Using PBEsol in GPAW 26.7.0, we vary the biaxial strain in the (001) plane for CsPbI3 (P4/mbm) until its mean nearest-neighbour distance comes to 3.2825 Å, within 0.0030 Å. The set of possible settings is limited to -4.5, -3, -1.5 and 0 %.

The first run, at 0 %, gives 3.3043 Å.

The value so far is too high. Since stretching a crystal usually moves its atoms apart, the next run uses -1.5 %, which gives 3.2836 Å.

The result lies within the tolerance, and the search is done after two runs.